The aim is to determine the biaxial strain in the (001) plane at which the volume per atom of TiSi2O6 (C222) reaches 15.35 Å³ to within 0.01 Å³. The question is addressed through calculations with LDA in CP2K. Runs were possible at 0, +1, +2 and +3 % only, and the discussion below is confined to these settings.

As a starting point, the calculation at 0 % gives 15.24 Å³.

At +1 %, the calculation gives 15.35 Å³. This setting was selected because the preceding value was too low and because stretching a crystal usually gives it more volume.

As this value is within the tolerance of the target, the search is concluded, having required two runs in total.